## Looking for the right band gap among crystals of space group I-42m

In this exercise, we search 12 crystals of space group I-42m for one with a band gap of 3.775 eV, to within 0.100 eV. Each candidate is calculated separately with AM05 in VASP 6.6.1.

The following table shows the mean nearest-neighbour distance for all candidates, known from earlier calculations.

```
candidate   mean nearest-neighbour distance (Å)
Cu3SbS4                                  2.2927
Mg2AlCuSe4                               2.4532
CaTi2PbO6                                2.0708
CaZr2PbO6                                2.1779
In2HgTe4                                 2.8222
LuYAl2O6                                 1.9491
Zn2InCuS4                                2.3211
Zn2GaCuS4                                2.2949
Zn2AlCuS4                                2.2862
Zn2GaCuTe4                               2.5882
Cu2HgSnS4                                2.3430
CdCu2GeSe4                               2.4297
```

Among crystals of space group I-42m, earlier results show the band gap mostly falling as the mean nearest-neighbour distance rises: a larger mean nearest-neighbour distance usually means a smaller band gap. This guides the search.

The first candidate is Mg2AlCuSe4, and its band gap comes out as 1.434 eV. Since we are below the target, we move to a smaller mean nearest-neighbour distance and try CaTi2PbO6, with a mean nearest-neighbour distance of 2.0708 Å. This gives 1.854 eV. That is too low, so the next candidate should have a smaller mean nearest-neighbour distance: LuYAl2O6, with 1.9491 Å. It gives 3.781 eV. We are within the tolerance now, so the search stops here with this crystal after three runs.